# Strain along [001] under uniaxial stress needed to reach a target volume per atom in Li3PO4 (Pmn2_1)

We look for the strain along [001] under uniaxial stress at which the volume per atom of Li3PO4 (Pmn2_1) equals 10.07 Å³, allowing a tolerance of 0.01 Å³. The answer comes from calculations with PBE in VASP. Keep in mind that runs exist only for 0, +0.8, +1.6 and +2.4 %, so the answer must be one of these settings.

We begin at 0 %, where the calculation gives 9.93 Å³. The value so far is too low. Since stretching a crystal usually gives it more volume, the next setting to try is +0.8 %, which gives 9.97 Å³.

From the last two runs, a linear estimate places the target at roughly +2.80 %. The next run is at +2.4 %, the closest available setting, and yields 10.07 Å³. This meets the target within the tolerance, and the search stops after three runs.